The question is at which thickness of a film with (110) faces the mean nearest-neighbour distance of ZrRu (CsCl type) equals 2.765 Å, to within 0.005 Å. It is answered by r2SCAN calculations carried out in the unnamed code. Runs are available only at the following settings: 4.6, 9.1, 13.7 and 18.3 Å.

First run: setting 13.7 Å, result 2.756 Å. This is below the target. One run does not show in which direction to move, so a second run is made at 18.3 Å. It gives 2.768 Å. This is within the tolerance, and the search ends.